### Picking from crystals with the fluorite structure the crystal closest to a target density

Target: a density of 3.18 g/cm³, give or take 0.30 g/cm³. Candidates: 12 crystals with the fluorite structure. Method: rSCAN in GPAW, one crystal per run.

The table lists the known mean atomic mass of each candidate.

```
candidate  mean atomic mass (u)
SnO2                       50.2
ZrO2                       41.1
HfH2                       60.2
PtSn2                     144.2
SrF2                       41.9
CaF2                       26.0
ZrH2                       31.1
HfO2                       70.2
NiSi2                      38.3
AuSn2                     144.8
PdSn2                     114.6
IrSn2                     143.2
```

In earlier results for crystals with the fluorite structure, mean atomic mass and density mostly rise together: a higher mean atomic mass, a higher density. That tells us where to look.

The first run, for ZrH2, gives 5.65 g/cm³.

Since that is too high, we pick a crystal with a lower mean atomic mass, namely CaF2 at 26.0 u. It gives 3.27 g/cm³.

That fits, so the search stops with this crystal after two runs.